# Finding the pressure that gives TiRu (CsCl type) a target density

We determine, through calculations with r2SCAN in VASP 6.6.1, the pressure at which the density of TiRu (CsCl type) equals 8.861 g/cm³ within 0.020 g/cm³. Only the settings 0, 2.5, 5, 7.5 and 10 GPa were available for the calculations, and any answer must be drawn from them.

The search opens with a run at 10 GPa, which gives 8.896 g/cm³. The value so far was too high. Because pressure raises the density, the next run used 7.5 GPa, which gave 8.814 g/cm³. Between 7.5 GPa and 10 GPa, two neighbouring settings, the result crosses 8.861 g/cm³, but neither value is close enough to count. The best available is 10 GPa, which gives 8.896 g/cm³. Interpolating linearly between the two suggests that the target would be met at about 8.9 GPa.